Calculations with r2SCAN, run in the unnamed plane-wave code, are used here to find which of 12 films that contain vanadium has a surface energy of 1.6 J/m², within a tolerance of 0.1 J/m², testing one candidate at a time.

For each of the candidates, the mean nearest-neighbour distance is known from previous calculations:

| candidate | crystal structure | film | mean nearest-neighbour distance (Å) |
|---|---|---|---|
| V5S4(101) | I4/m | 8.8 Å | 2.311 |
| YVO4(101) | I4_1/a | 13.7 Å | 1.805 |
| V3Cu2(001) | I4/mmm | 13.7 Å | 2.532 |
| Mg2V2O7(110) | C2/m | 5.0 Å | 1.760 |
| VAl3(100) | I4/mmm | 7.5 Å | 2.633 |
| VO2(110) | P4_2/mnm | 6.4 Å | 1.804 |
| VNi3(100) | I4/mmm | 3.5 Å | 2.343 |
| V2O5(100) | Pmmn | 3.5 Å | 1.666 |
| Ta6V7(10-11) | R-3m | 12.8 Å | 2.592 |
| Ca2VN3(001) | C2/c | 5.7 Å | 1.953 |
| Li2VO2F(100) | C2/m | 8.8 Å | 1.915 |
| VRu(110) | CsCl type | 8.4 Å | 2.511 |

For films that contain vanadium, earlier results suggest a useful rule: where the mean nearest-neighbour distance is larger, the surface energy is mostly higher too. This helps decide which candidate to try.

1. We start with V3Cu2(001). Its surface energy is 2.3 J/m².
2. To bring the value down toward the target, we take V5S4(101), with a smaller mean nearest-neighbour distance of 2.311 Å. Its result is 1.6 J/m².

With this, the target of 1.6 J/m² is met within the tolerance, and the search among the crystals is over.